**Which of the crystals that contain zinc has the wanted Fermi velocity**

We look for a crystal with a Fermi velocity of 3.472 ×10⁵ m/s, allowing 0.300 ×10⁵ m/s, among 16 crystals that contain zinc. One candidate at a time is calculated with PBE in Elk 10.4.9. Before these calculations, the structures had been relaxed with another method, PBEsol.

Before the search begins, the mean atomic mass is already available for every candidate, as shown below.

```json
[
  {"candidate": "ZnAu (CsCl type)", "mean atomic mass (u)": 131.18},
  {"candidate": "Zn2SeS (P4/mmm)", "mean atomic mass (u)": 60.45},
  {"candidate": "ZnNi (CsCl type)", "mean atomic mass (u)": 62.04},
  {"candidate": "ZnSe (rock salt)", "mean atomic mass (u)": 72.18},
  {"candidate": "Zn2SeS (R-3m)", "mean atomic mass (u)": 60.45},
  {"candidate": "ZnTe (NiAs type)", "mean atomic mass (u)": 96.49},
  {"candidate": "Zn2Au (antifluorite)", "mean atomic mass (u)": 109.24},
  {"candidate": "MnZn (CsCl type)", "mean atomic mass (u)": 60.16},
  {"candidate": "Zn3Ni (Cu3Au type)", "mean atomic mass (u)": 63.71},
  {"candidate": "ZnAu (R-3m)", "mean atomic mass (u)": 131.18},
  {"candidate": "Li3Zn (Fm-3m)", "mean atomic mass (u)": 21.55},
  {"candidate": "Zn2AgSn (F-43m)", "mean atomic mass (u)": 89.33},
  {"candidate": "ZnCuO2 (P3m1)", "mean atomic mass (u)": 40.23},
  {"candidate": "TiZn (WC type)", "mean atomic mass (u)": 56.62},
  {"candidate": "ZnNiCu2 (P4/mmm)", "mean atomic mass (u)": 62.79},
  {"candidate": "Zn2CdSn (F-43m)", "mean atomic mass (u)": 90.47}
]
```

Within crystals that contain zinc, the Fermi velocity has mostly been higher where the mean atomic mass is higher, according to earlier results. This rule, limited to crystals that contain zinc, steers the choice of candidates.

We begin with ZnAu (R-3m). Its Fermi velocity comes out as 10.895 ×10⁵ m/s. That is too high, so the next candidate has a lower mean atomic mass: ZnSe, with 72.18 u. It gives 5.028 ×10⁵ m/s. A linear estimate from the last two results places the target near a mean atomic mass of 56.53 u. The closest remaining candidate is TiZn, at 56.62 u. It gives 3.606 ×10⁵ m/s. The search ends with this crystal, after three runs.